The question is: what biaxial strain in the (10-10) plane brings the minimum direct gap of Cs2Zn2Br3Cl3 (P-6m2) to 3.440 eV, to within 0.007 eV? The calculations use PBE in VASP. Only the following settings can be used in a run: -1.2, 0, +1.2 and +2.4 %.

We start at 0 %. The result is 3.507 eV. The value is above the target. With only one run we cannot tell which way to move, so we try +2.4 %. The result is 3.373 eV. A linear estimate from the last two runs puts the target near +1.2 %. We use the closest available setting, +1.2 %. It gives 3.442 eV. No further runs are needed, because this value is within the tolerance. In total, the search took three runs.